### Pressure needed for a given volume per atom in GeSn (wurtzite)

Which pressure gives GeSn (wurtzite) a volume per atom of 28.76 Å³, within 0.04 Å³? Runs with r2SCAN in the unnamed plane-wave code settle it. The search is limited to 0, 0.5, 1 and 1.5 GPa, as runs at other settings are not possible.

A run at 1 GPa yields 28.25 Å³. 0.5 GPa comes next, because pressure lowers the volume per atom and the value so far is too low. It gives 28.49 Å³.

The last two results, joined by a straight line, hit the target at about -0.06 GPa. A run at 0 GPa, the nearest setting, gives 28.75 Å³. This meets the target of 28.76 Å³ within the tolerance, and the search ends after three runs.